Search for the biaxial strain in the (100) plane that sets the strain normal to the plane of Li4TaAlO6 (Amm2)

This section searches for the biaxial strain in the (100) plane that gives Li4TaAlO6 (Amm2) a strain normal to the plane of −1.4 %, with a tolerance of 0.2 %. All runs use PET-MAD-S 1.6, as implemented in UPET. Calculations are available only at -3, -1.5, +1.5 and +3 %.

A first calculation at −1.5 % gives 0.8 %.

The value so far is too high. Since a crystal that is stretched in a plane usually gets thinner across it, the next setting is +3 %, which gives −1.5 %. With this result inside the tolerance, the search is complete after two runs.